Finding the pressure that gives Co2Ni2Pd (R-3m) a target lattice parameter c

The lattice parameter c of Co2Ni2Pd (R-3m) depends on the pressure, and r2SCAN runs in VASP 6.6.1 are used to find where it reaches 31.0532 Å, within 0.0400 Å. Only the settings 0, 5, 10 and 20 GPa are supported for runs.

The first run, at 10 GPa, gives 30.5449 Å.

5 GPa is chosen next because the value is too low and pressure usually shortens the lattice parameters. The calculation returns 30.7709 Å.

The linear estimate from the last two runs is about -1.2 GPa. The run at 0 GPa, the closest available setting, gives 31.0271 Å.

That lies within the tolerance, which ends the search.